### Selecting among crystals that contain platinum by density

The question is which of 11 crystals that contain platinum has a density of 6.714 g/cm³, within 0.500 g/cm³. The density is calculated with r2SCAN in the unnamed code, for one candidate at a time.

For each candidate, the known mean atomic mass is listed below.

| candidate | structure | mean atomic mass (u) |
|---|---|---|
| Au2PtIr | P-6m2 | 195.3 |
| Sr2TiPtO6 | I4/m | 51.4 |
| Pt5Mo | P-62m | 178.6 |
| ZnAgPt2 | Pmmm | 140.9 |
| PdPtTe4 | P2_1/c | 135.3 |
| PtTe | P4_2/mmc | 161.3 |
| Ni4PtRuSi6 | I-42m | 58.3 |
| Ta3AgPtW3 | Pmmm | 174.7 |
| CoPtBr6 | R-3 | 91.7 |
| Al3PtRhRu | P4mm | 80.0 |
| FePdPt2 | P4/mmm | 138.1 |

Earlier results for crystals that contain platinum show that those with a higher mean atomic mass mostly have a higher density. This guides the choice.

Ta3AgPtW3 is the first candidate. Its density is 17.470 g/cm³. The result is too high. The next candidate is Al3PtRhRu, with a lower mean atomic mass of 80.0 u. It gives 9.807 g/cm³. The value is too high. So the search moves to a lower mean atomic mass. The next candidate is Sr2TiPtO6 (51.4 u), which gives 7.061 g/cm³. That matches the target. No further crystal needs to be checked.